At which pressure does the band gap of Ga2InP3 (R3) come to 0.90 eV, within 0.01 eV? This is determined by calculations with PBE in VASP. No settings other than 0, 1.5, 3 and 4.5 GPa can be run.

Starting at 0 GPa, the result is 0.80 eV. With 3 GPa, the next run gives 0.98 eV. This follows from the first run, which used the outermost setting and returned a value that was too low, so only one side of the range was left to search. The last two runs, joined by a straight line, point to roughly 1.7 GPa. Run at 1.5 GPa: 0.90 eV. That meets the target of 0.90 eV within the set tolerance, so no further runs are needed.